### Screening films with (110) faces to match a target surface energy

Which of 10 films with (110) faces had a surface energy of 0.318 J/m², within 0.070 J/m²? To find out, we calculated the surface energy of one candidate at a time, using PET-OMat-S+D3(BJ) in UPET.

Earlier calculations had given us the mean nearest-neighbour distance for each candidate. The table below lists them.

```
candidate        crystal structure    film  mean nearest-neighbour distance (Å)
NaI(110)                 rock salt  11.3 Å                               3.1298
In4Se3(110)                   Pnnm   9.3 Å                               2.7414
KCl(110)                 rock salt  13.3 Å                               3.0874
Ti2GaPt2Sb(110)              I-42d  10.7 Å                               2.5530
ZnTe(110)              zinc blende   6.6 Å                               2.6057
InSb(110)              zinc blende  14.1 Å                               2.8341
GaN(110)               zinc blende   8.0 Å                               1.9139
Sc4InN5(110)                I4/mmm   4.6 Å                               2.1562
CdS(110)               zinc blende  10.5 Å                               2.5048
TiSnS4(110)                   Imma  10.0 Å                               2.3806
```

Our choice was guided by earlier results for films with (110) faces. In those, a larger mean nearest-neighbour distance had mostly come with a lower surface energy.

We started with In4Se3(110). Its surface energy was 0.492 J/m².

The last value was too high, so we looked for a larger mean nearest-neighbour distance. With 2.8341 Å, InSb(110) fit, and it gave 0.530 J/m².

Here the rule of thumb failed: the result for InSb(110) was further from the target than before. Other things besides the mean nearest-neighbour distance played a part, so we went on. We were above the target. Following the rule of thumb, we tried KCl(110), whose mean nearest-neighbour distance of 3.0874 Å is larger. The result was 0.371 J/m².

This was the crystal we had been looking for, so the search stopped here.